Tuning the mean nearest-neighbour distance of Zn2TeS (R3m) by biaxial strain in the (0001) plane

We ask at which biaxial strain in the (0001) plane the mean nearest-neighbour distance of Zn2TeS (R3m) reaches 2.3861 Å, within 0.0010 Å. PET-OMAD-S calculations in UPET answer this. Calculations are available only at -1.6, -0.8, 0, +0.8 and +1.6 %.

A first run at 0 % yields 2.3990 Å. So far the value is too high. The next setting is -0.8 %, chosen because stretching a crystal usually moves its atoms apart. It gives 2.3930 Å. A linear estimate from the last two runs gives about -1.72 %. We run at -1.6 %, the closest setting, and obtain 2.3866 Å. It matches the target of 2.3861 Å within the tolerance. No further runs are needed.